Choice of biaxial strain in the (0001) plane for a target maximum zone-centre phonon frequency without LO shift in In2SeS (P-6m2)

Problem: at which biaxial strain in the (0001) plane does the maximum zone-centre phonon frequency without LO shift of In2SeS (P-6m2) reach 273 cm⁻¹, within 1 cm⁻¹? Calculations with PBE+D3(BJ) in VASP answer this. The calculations are restricted to the settings 0, +1, +2 and +3 %.

First run: +3 %, result 251 cm⁻¹. The first run used a setting at one end of the range, and its value was too low. Only settings on one side remain, so the next run uses +2 %. It gives 260 cm⁻¹. A straight line through the last two runs reaches the target at about +0.6 %. The nearest available setting is +1 %, which gives 267 cm⁻¹. Fitting a straight line to the last two runs gives roughly +0.1 %. The closest setting is 0 %, where the value is 273 cm⁻¹. The tolerance is met, so no further run is needed.